For La2Ti2O7 (Cmc2_1), we search for the biaxial strain in the (010) plane that gives a minimum direct gap of 2.868 eV, with a tolerance of 0.007 eV. The calculations use PBEsol in the unnamed plane-wave code. Calculations are limited to this set: -1.5, -1, -0.5 and 0 %.

The first run, at 0 %, gives 2.942 eV. The first run used the setting at one end of the range, and its result was already too high. That leaves only the settings on one side, so the next run uses -1 %, which gives 2.881 eV. Since the last step went the right way without reaching the target, we try -1.5 %, further on, which gives 2.847 eV. The target of 2.868 eV lies between the results for the neighbouring settings -1.5 % and -1 %, but neither result is within the tolerance. The closer of the two is -1 %, with 2.881 eV. A straight line between the two results reaches 2.868 eV at about -1.19 %.